The target is a volume per atom of 23.07 Å³ for Ba2HN (R-3m), with a tolerance of 0.03 Å³. The setting varied is the biaxial strain in the (0001) plane. Each run uses PBEsol in Quantum ESPRESSO. The set of possible settings was limited to -1, -0.5, 0, +0.5 and +1 %.

The starting point is +0.5 %. It gives 23.37 Å³.

The value obtained so far is too high. Since stretching a crystal usually gives it more volume, the search moves to 0 %. This run gives 23.22 Å³.

By a linear estimate, the target lies at roughly −0.50 %. The run is made at −0.5 %, the nearest available setting. It returns 23.07 Å³.

The result is within the tolerance. No further runs are needed.